Films that contain vanadium with a chosen density of states near the Fermi level

Question: which of 11 films that contain vanadium has a density of states near the Fermi level of 0.90 states/eV per atom, within 0.01 states/eV per atom? The density of states near the Fermi level is calculated with PBEsol in the unnamed plane-wave code, one candidate at a time. From earlier calculations, the mean nearest-neighbour distance is known for every candidate. It is listed below.

| candidate | crystal structure | film | mean nearest-neighbour distance (Å) |
|---|---|---|---|
| V8N(100) | P4_2/mnm | 12.9 Å | 2.184 |
| VO2(110) | – | 13 Å, O at the surface | 1.829 |
| ScVSi4(110) | – | 8 Å, Sc at the surface | 2.471 |
| TaVC2(110) | P4/mmm | 10.8 Å | 2.084 |
| Ta2Nb3VC3(11-20) | – | 9 Å, V at the surface | 2.090 |
| VMoN2(11-20) | P-6m2 | 5.6 Å | 1.969 |
| V2SbTeS(010) | P2_1/m | 11.6 Å | 2.415 |
| TaVO4(010) | Cmmm | 10.0 Å | 1.937 |
| V2C(11-20) | CdI2 type | 4.3 Å | 1.948 |
| V2Ru3Ge2(11-20) | R3m | 4.1 Å | 2.363 |
| TiVSi4(010) | Amm2 | 5.2 Å | 2.465 |

For films that contain vanadium, a larger mean nearest-neighbour distance mostly goes with a higher density of states near the Fermi level. We use this to pick the next candidate.

Start with VMoN2(11-20). Result: 0.60 states/eV per atom. Since the result is too low, the next candidate has a larger mean nearest-neighbour distance. This is V2Ru3Ge2(11-20), with 2.363 Å. Its result: 0.90 states/eV per atom. That is close enough to 0.90 states/eV per atom. This crystal is the answer.